Out of 14 crystals of four elements, which one has a volume per atom of 27.870 Å³, to within 0.800 Å³? I calculated the candidates one by one with PET-OMat-S in UPET.

As a guide, the mean atomic mass of all candidates is listed here.

| candidate | structure | mean atomic mass (u) |
|---|---|---|
| ZnFeNiO4 | Imma | 34.8 |
| In5AsP3N | Imm2 | 75.6 |
| Zr2MnMoB8 | Pmmm | 35.0 |
| Al4Ga2Sb3As3 | Pm | 69.8 |
| Hf2Nb2CrN5 | I4/mmm | 66.5 |
| Al2GaBiSb4 | P-4m2 | 102.5 |
| TaNbZnO6 | P4_2nm | 48.4 |
| Sc2AlGaO6 | R3 | 28.3 |
| CaLaSn5Pb | Pmmm | 122.5 |
| TaVMoO8 | Cm | 41.4 |
| TiTa2VB4 | P2/m | 63.0 |
| Cd3TeSeS | Cc | 96.0 |
| Ta2NbVSe8 | P-1 | 94.8 |
| AlFe6SnC2 | P4/mmm | 50.5 |

Earlier results show that, for crystals of four elements, those with a higher mean atomic mass mostly have a larger volume per atom. The choice of candidates follows this.

The first candidate is ZnFeNiO4, with a volume per atom of 10.739 Å³. That is too low, so the next candidate should have a higher mean atomic mass: Ta2NbVSe8, with 94.8 u. It gives 22.225 Å³. Too low, so the next choice is CaLaSn5Pb, whose mean atomic mass is higher at 122.5 u. The result is 28.112 Å³. With 28.112 Å³, CaLaSn5Pb is within tolerance, and the search stops after three runs.